This search looks for the pressure at which the mean nearest-neighbour distance of Ba2TaBiO6 (R-3) comes to 2.120 Å, within 0.004 Å. Each run uses PET-MAD-S 1.6 in UPET. Only the values 0, 5, 10, 15 and 20 GPa can be sampled in the calculations.

The first run, at 0 GPa, gives 2.175 Å. The last value was too high. It is known that pressure usually brings the atoms closer together. This points to 5 GPa as the next setting. The run gave 2.153 Å.

The value moved toward the target but did not reach it. The next run goes further, to 10 GPa. It gives 2.135 Å. A straight line through the last two runs reaches the target at about 14.2 GPa. The nearest available setting is 15 GPa, which gives 2.118 Å. The result is within the tolerance, so the search stops. In total we made four runs.